For Ta2O5 (Cmmm), the biaxial strain in the (010) plane giving a volume per atom of 14.1 Å³, within 0.1 Å³, is located through PBEsol calculations in VASP 6.6.1. Calculations can be set up at -1.2, 0, +1.2 and +2.4 % and at no other settings.

The search begins at 0 %, with a result of 13.8 Å³.

Stretching a crystal usually gives it more volume. As the value is too low, +1.2 % is the next setting to try. It gives 14.1 Å³. This is close enough to 14.1 Å³. The search is complete.